This search targets a band gap of 1.656 eV (within 0.030 eV) for GaP (wurtzite), varying the thickness of a film with (11-20) faces. All runs use PBEsol in VASP. Runs can be performed at 3.8, 7.7, 11.5 and 15.3 Å, but not at any intermediate setting.

We start at 15.3 Å, which gives 1.314 eV.

The first run used an end setting of the range and gave a value that is too low, so only settings on one side remain. We therefore continue with 7.7 Å, which gives 1.663 eV.

That result meets the target of 1.656 eV within the tolerance, and we stop after two runs.